**Tuning the pressure of SnO2 (rutile) by uniaxial strain along z**

The aim is to find the uniaxial strain along z at which the pressure of SnO2 (rutile) reaches -1.3 GPa, within 0.2 GPa. This is determined from PBEsol calculations in the unnamed code. No runs can be made at settings other than +0.6, +1.2, +1.8, +2.4 and +3 %.

At +1.8 %, the first calculation gives -3.9 GPa. So far the result is too low. It is known that stretching a crystal lowers the pressure in it. This points to +1.2 % as the next setting, and it gives -2.7 GPa. The last two runs define a straight line that meets the target at about +0.50 %. Running at the nearest available setting, +0.6 %, gives -1.4 GPa. This run is within the tolerance. No further settings are tried.